For BaClF (P4/nmm), the aim is a volume per atom of 23.922 Å³ within 0.020 Å³, reached by varying the biaxial strain in the (001) plane. The runs use MACE-MPA-0+D3(BJ) in MACE. Runs can be carried out at 0, +0.75, +1.5 and +2.25 %, and at no other setting.

The search begins at +0.75 %, where the result is 23.776 Å³. Physical reasoning fixes the next step. The present value is too low, and stretching a crystal usually gives it more volume, so the search continues with +1.5 %, giving 23.930 Å³. With the result inside the tolerance, the search is complete after two runs.